### Candidates among crystals that contain scandium with a prescribed mean nearest-neighbour distance

Among 8 crystals that contain scandium, a crystal with a mean nearest-neighbour distance of 2.329 Å, within 0.020 Å, is sought. Calculations with mBEEF in VASP 6.6.1 are carried out for one candidate after another. The following table gives the known mean atomic mass of each candidate.

| candidate | structure | mean atomic mass (u) |
|---|---|---|
| LuScIn2N4 | P2/m | 63.20 |
| ScPdSb | half-Heusler | 91.05 |
| BaScO3 | cubic perovskite | 46.06 |
| La3ScO | Pm-3m | 95.54 |
| ScAgO2 | R-3m | 46.21 |
| ScAlIn2N4 | P2/m | 44.70 |
| YScIn2N4 | P2/m | 52.44 |
| ScPdAs | half-Heusler | 75.43 |

The choice was guided by earlier results for crystals that contain scandium, in which the mean nearest-neighbour distance is mostly larger where the mean atomic mass is higher. For the first candidate, BaScO3, a value of 2.279 Å is found. With the result too low, YScIn2N4 is taken next, as its mean atomic mass of 52.44 u is higher. It gives 2.320 Å. The target of 2.329 Å is matched within the tolerance by this crystal, and the search was closed after two runs.